Finding a crystal with a target effective hole mass among crystals of space group P3m1 that contain selenium

The question here is which of 10 crystals of space group P3m1 that contain selenium has an effective hole mass of 0.398 mₑ, within 0.010 mₑ. The effective hole mass was calculated with PBEsol in VASP, for one candidate at a time.

For each candidate, the minimum direct gap is already known from earlier calculations, as listed below.

| candidate | minimum direct gap (eV) |
|---|---|
| Be2Cd4Te3Se3 | 0.3 |
| CaZn3SeS3 | 1.7 |
| Cd2PbSeS2 | 1.3 |
| Zn3Be3Se5S | 2.0 |
| Mg3Zn5SeS7 | 1.7 |
| Mg2Cd2TeSe3 | 0.9 |
| ZnSnSe2 | 0.9 |
| BeCd2Te2Se | 0.5 |
| Be3Cd3SeS5 | 1.6 |
| Mg3Zn3Se5S | 1.7 |

The choice is guided by earlier results for crystals of space group P3m1 that contain selenium: those with a larger minimum direct gap mostly also have a larger effective hole mass. Starting with BeCd2Te2Se, we obtain an effective hole mass of 0.184 mₑ. Too low a value calls for a larger minimum direct gap. The next candidate is Cd2PbSeS2, at 1.3 eV, and it gives 0.611 mₑ. This is too high, so the next candidate should have a smaller minimum direct gap. We chose Mg2Cd2TeSe3, with a minimum direct gap of 0.9 eV, which gives 0.397 mₑ. This crystal therefore meets the requirement, and no further candidates need to be calculated.